Tuning the lattice parameter a of Ga2InP3 (Cm) by share of P replaced by As

Here we look for the share of P replaced by As at which the lattice parameter a of Ga2InP3 (Cm) equals 21.10 Å, within 0.04 Å, based on LDA calculations in SIESTA. Runs are available only at the following settings: 0, 16.7, 50, 83.3 and 100 %.

A first run at 50 % yields 20.79 Å. The value is below the target, and a single run cannot tell the direction. A second run at 0 % gives 20.44 Å. The last two runs, joined by a straight line, give an estimate of about 94 %. The next run therefore goes to 100 %, the nearest available setting, giving 21.25 Å. A linear estimate based on the last two runs suggests 81 %. Since 83.3 % is the nearest setting available, that is where the next run goes. It gives 21.11 Å. This is close enough to 21.10 Å, so no further runs are needed.